Which of 9 crystals of space group R3m has a maximum zone-centre phonon frequency without LO shift of 181 cm⁻¹, within 20 cm⁻¹? Calculations with PET-OMAD-S in UPET 0.3.1 answer this, one candidate at a time. For each of the candidates, the volume per atom has been determined in previous calculations. The values are as follows.

```
candidate   volume per atom (Å³)
Nb3WMo3                   16.747
ZrSi4C5                   11.441
ZnCd3SeS3                 24.039
Zn2CdHgTe4                31.166
Sn5Bi3                    29.985
Cd2TeS                    29.241
Zn5SeS4                   19.825
ZnCdAsI                   30.397
NbVCO                     10.055
```

Earlier results for crystals of space group R3m show that those with a larger volume per atom mostly have a lower maximum zone-centre phonon frequency without LO shift. This guides the choice among the candidates.

The search starts with ZnCd3SeS3, and the result is 285 cm⁻¹. Being too high, this points towards a larger volume per atom. The candidate Cd2TeS, with a volume per atom of 29.241 Å³, gives 255 cm⁻¹. As the last result is too high, we move to Zn2CdHgTe4, whose volume per atom is larger at 31.166 Å³, and obtain 184 cm⁻¹. The value lies within the tolerance, so this is the crystal the search was meant to find.